At which biaxial strain in the (001) plane does the volume per atom of TeH2O3 (P1) come to 10.776 Å³, within 0.020 Å³? Runs with rev-vdW-DF2 in VASP 6.6.1 were made to find out. Only the settings -3.6, -2.4, -1.2 and 0 % were available for the runs.

At 0 %, the first run gave 10.923 Å³.

The result up to this point was too high, and stretching a crystal usually gives it more volume. The search therefore went on with -2.4 %, which gave 10.590 Å³.

A linear estimate from the last two runs put the target at about -1.1 %. The run was made at -1.2 %, the nearest available, and gave 10.766 Å³.

This was close enough to 10.776 Å³, and the search was closed after three runs.